# Tuning the mean nearest-neighbour distance of Ta2HgMo (Heusler) by pressure

The aim is to find the pressure that brings the mean nearest-neighbour distance of Ta2HgMo (Heusler) to 2.7630 Å, to within 0.0020 Å. Each run is a calculation with LDA in the unnamed code. Calculations are available only at 0, 4, 8 and 12 GPa.

At 0 GPa, the first calculation gives 2.8083 Å. So far the value is too high. It is known that pressure usually brings the atoms closer together, and this points to 4 GPa as the next setting. The calculation there gives 2.7921 Å. The last two runs, joined by a straight line, point to about 11.2 GPa. The nearest setting on offer is 12 GPa. It gives 2.7631 Å. Since the value is now within the tolerance, no further runs are needed. The search took three runs in all.